The aim is to find the share of Ba replaced by Ca that gives Ba3SrNb2O9 (P-3m1) a lattice parameter a of 5.893 Å, to within 0.010 Å. We run calculations with PBEsol in the unnamed plane-wave code to find it. Only the following settings are possible for the runs: 0, 33.3, 66.7 and 100 %.

We begin with a run at 66.7 %. It gives 5.752 Å. This is below the target. We cannot yet tell which way to move. A second run at 33.3 % gives 5.805 Å.

The direction was right, but the step was too small. A run at 0 %, further along, gives 5.899 Å. This result is within the tolerance. The search took three runs in total.